### Searching among crystals of space group P31m for a chosen band gap

Among 12 crystals of space group P31m, a crystal with a band gap of 0.334 eV is sought, with a tolerance of 0.060 eV. Each candidate is calculated in turn, using PBE in PySCF. Each crystal structure had first been relaxed using PBEsol.

The candidates and their known mean atomic masses are listed below.

```
candidate,mean atomic mass (u)
Al9Ga2InN12,28
Sc5AlN6,28
Al6SbAs5,55
AlIn3B2Sb3P3,71
Al2GaIn3N6,46
Al2In3BN6,41
AlIn5N6,57
Al6Sb5As,70
Al2In3BSb3P3,72
Si3GePb2C6,54
Si3Ge2PbC6,42
ScAl2In3N6,44
```

Among crystals of space group P31m, a higher mean atomic mass mostly goes with a smaller band gap, as earlier results show. The search uses this to choose the next candidate. The first candidate is Si3GePb2C6. Its band gap comes out as 1.437 eV. Since the result is too high, Al2In3BSb3P3 is chosen next for its higher mean atomic mass of 72 u. It yields 0.394 eV. This crystal is therefore the one that was sought.